**Dependence of the maximum zone-centre phonon frequency without LO shift of TaMo (Cmmm) on the biaxial strain in the (100) plane and search for a target value**

Runs at different values of the biaxial strain in the (100) plane were performed with PBE in VASP in order to bring the maximum zone-centre phonon frequency without LO shift of TaMo (Cmmm) to 206 cm⁻¹, within 1 cm⁻¹. Runs are possible at 0, +0.75, +1.5 and +2.25 % only, and no other settings were considered.

The initial run is performed at 0 % and gives 214 cm⁻¹.
Since the value at the extreme setting used first was too high, the search was continued on the only remaining side, with +1.5 %. A value of 206 cm⁻¹ was obtained.
The result therefore agrees with the target of 206 cm⁻¹ within the tolerance, so no further runs were made. In total, two runs were required.